I wanted to find the biaxial strain in the (001) plane at which MgCu2SiS4 (I-42m) had a band gap of 7.73 eV, to within 0.01 eV, and ran ωB97X calculations in VASP to find it. The geometries came from an earlier relaxation with r2SCAN. I was limited to runs at 0, +0.75, +1.5 and +2.25 %, so no intermediate settings were tried.

My first run was at 0 %. It gave 7.78 eV.

The result from the first run, made at an end setting, was too high. Because no setting existed past that end, the search could only continue in one direction, and +0.75 % gave 7.73 eV.

Since that was close enough to 7.73 eV, no further runs were needed.